Adjusting the biaxial strain in the (001) plane to give Cd2Co3Cu3N2 (P-4m2) a chosen volume per atom

For Cd2Co3Cu3N2 (P-4m2), the task is to find the biaxial strain in the (001) plane at which the volume per atom comes to 11.372 Å³, give or take 0.020 Å³. The runs were done with PBEsol in the unnamed plane-wave code. One thing to be aware of is that the setting cannot be varied freely. Runs are possible at 0, +0.8, +1.6 and +2.4 % and at no other values.

I started at +2.4 %, which gives 11.618 Å³. The current result is too high, and stretching a crystal usually gives it more volume. Putting those two together, the next setting to try was +1.6 %. It gave 11.515 Å³. From the last two runs, a linear estimate gives about +0.49 %. Taking the nearest available setting, +0.8 %, the result is 11.416 Å³. The value moved toward the target, though not far enough. Going further, to 0 %, gives 11.319 Å³. The search ends without a match. The target of 11.372 Å³ falls between the results for the neighbouring settings 0 % and +0.8 %, and both miss it by more than the tolerance. +0.8 % comes closest, with 11.416 Å³. Interpolating linearly, the target would be reached at roughly +0.44 %.